## Search over biaxial strain in the (100) plane for a set in-plane stress in Ga2O3 (C2/m)

Calculations with PBEsol, run in VASP 6.6.1, are used to find the biaxial strain in the (100) plane at which Ga2O3 (C2/m) has an in-plane stress of −2.43 GPa to within 0.50 GPa. The available settings are limited to -2, -1, +1 and +2 %.

First run: 2.30 GPa at +1 %. The value so far is too high. Since more stretching needs more tensile stress, the next setting is −1 %, which gives −2.39 GPa. The result is close enough to the target, and no further runs are needed.